Question: which of 14 point defects in crystals that contain carbon has a defect formation energy of 1.543 eV, within 0.200 eV? We calculate the defect formation energy one candidate at a time, using PET-OMat-S in UPET.

The table below shows the outward shift of the neighbours for each candidate. These values come from earlier calculations.

```
candidate   crystal structure                                                                 defect  mean outward shift of neighbours (Å)
Si3GeSnC3                P3m1                             C vacancy (next to 1 Si), cell of 31 atoms                                  -0.2
TaSiC2                   P3m1                              C vacancy (site 6 of 6), cell of 35 atoms                                   0.0
Sc2BC2                 I4/mmm  B vacancy, −0.75% biaxial strain in the (001) plane, cell of 24 atoms                                   0.3
HfTi4C2N3                  Cm                              N vacancy (site 1 of 3), cell of 29 atoms                                   0.1
Si4SnC5                  P3m1                             Si vacancy (site 2 of 4), cell of 29 atoms                                   0.3
CrAlMoC                P6_3mc                                    Al-on-Mo antisite, cell of 32 atoms                                   0.0
Si4Ge2SnC3                R3m                             C vacancy (next to 4 Si), cell of 29 atoms                                  -0.2
Nb2Si3C5                 Imm2                              C vacancy (site 2 of 3), cell of 29 atoms                                  -0.1
SiSnC2                   P3m1                      Sn-on-Si antisite (site 3 of 3), cell of 36 atoms                                   0.2
Nb2VCN2                I4/mmm                                     Nb-on-V antisite, cell of 30 atoms                                   0.1
Zr2Ta5C7                 C2/m                      Zr-on-Ta antisite (site 3 of 3), cell of 28 atoms                                   0.0
Zr8C3N5                    Cm                              C vacancy (site 3 of 3), cell of 31 atoms                                   0.1
TaWC                     P3m1                                     Ta-on-W antisite, cell of 27 atoms                                   0.0
Ta4CN                   P-3m1                                      N-on-C antisite, cell of 24 atoms                                   0.0
```

Earlier results for point defects in crystals that contain carbon show a trend. Those with a larger outward shift of the neighbours mostly have a higher defect formation energy. We use this to guide the choice. First up is the Ta-on-W antisite in TaWC, with a defect formation energy of -0.856 eV. Below target. The next choice is the Sn-on-Si antisite in SiSnC2, with a larger outward shift of the neighbours of 0.2 Å. Its result is 1.417 eV. The result is close enough to the target. So this crystal is the one we wanted.